For ScBAs2 (Cm), the biaxial strain in the (001) plane required to bring the density to 4.976 g/cm³, within 0.020 g/cm³, was established by a series of PBE calculations with the unnamed code. Only the settings -3, -1.5, 0, +1.5 and +3 % could be sampled in the calculations.

At 0 %, a value of 4.872 g/cm³ was obtained.

The value obtained so far was too low. Since stretching a crystal usually lowers its density, the search moved to -1.5 %, which gave 4.970 g/cm³. The deviation from the target of 4.976 g/cm³ is smaller than the tolerance, and the search was stopped at this point.